Searching films that contain tin for a chosen surface energy

Which of 10 films that contain tin has a surface energy of 0.209 J/m², within 0.040 J/m²? We calculate the surface energy for one candidate at a time with r2SCAN in the unnamed code. Each candidate's mean nearest-neighbour distance, taken from earlier calculations:

| candidate | crystal structure | film | mean nearest-neighbour distance (Å) |
|---|---|---|---|
| InAuSn(001) | C2/m | 17.4 Å | 2.824 |
| SnPb4Te2S3(010) | I4mm | 12.5 Å | 2.822 |
| Cu2SnTe3(100) | Imm2 | 6.5 Å | 2.565 |
| SnGeSiC(11-20) | R3m | 3.8 Å | 1.997 |
| Mg2SnO4(100) | Pbam | 10.4 Å | 1.996 |
| La2Ni2Sn(100) | P4/mbm | 11.2 Å | 2.666 |
| GeSnSb2Te5(010) | Cm | 9.3 Å | 2.850 |
| CuSn(10-10) | NiAs type | 14.3 Å | 2.571 |
| AuSn(10-10) | NiAs type | 11.3 Å | 2.810 |
| Ni3Sn3Bi(010) | Cm | 8.2 Å | 2.566 |

For films that contain tin, earlier results show that a larger mean nearest-neighbour distance mostly goes with a lower surface energy. This guides the choice.

The first candidate is CuSn(10-10). Its surface energy comes out as 0.878 J/m².

Since the value is too high, the next candidate has a larger mean nearest-neighbour distance. That is GeSnSb2Te5(010), with 2.850 Å. Its result is 0.209 J/m².

This is the crystal we looked for.